## Target ionisation energy in sheets that contain selenium

Which of 8 sheets that contain selenium has an ionisation energy of 5.754 eV, within 0.030 eV? We calculate the ionisation energy for one candidate at a time with rVV10 in Quantum ESPRESSO 7.5.

Below is the band gap for each candidate. These values come from earlier calculations.

| candidate | form | band gap (eV) |
|---|---|---|
| MoSe2 | 4 layers | 0.9 |
| WSe2 | 3 layers | 1.1 |
| Sc2TeSe2 | 3 layers | 1.0 |
| Ge2SeS | single layer | 1.4 |
| PbAs2Te2Se2 | single layer | 0.6 |
| PtGeSe2S2 | 2 layers | 0.9 |
| HfSe2 | single layer | 0.7 |
| GeSe | single layer | 1.2 |

The search relies on a rule for sheets that contain selenium. From earlier results, those with a larger band gap mostly show a lower ionisation energy.

First we calculate PtGeSe2S2. The ionisation energy is 5.877 eV. Above the target, so we move to a larger band gap. Sc2TeSe2 has 1.0 eV and gives 5.740 eV. The search is complete. This is the crystal it was looking for.